### Finding the pressure that gives H12C20S (P-1) a target lattice parameter b

Using rVV10 in the unnamed plane-wave code, the pressure was adjusted from run to run to bring the lattice parameter b of H12C20S (P-1) to 8.2902 Å, within 0.0200 Å. The available settings are limited to 0, 1, 2 and 3 GPa.

Run 1 is at 0 GPa and gives 8.5536 Å. The value so far is too high. Since pressure usually shortens the lattice parameters, the next run used 2 GPa, which gave 8.2885 Å. This meets the target within the tolerance, and the search finished after two runs.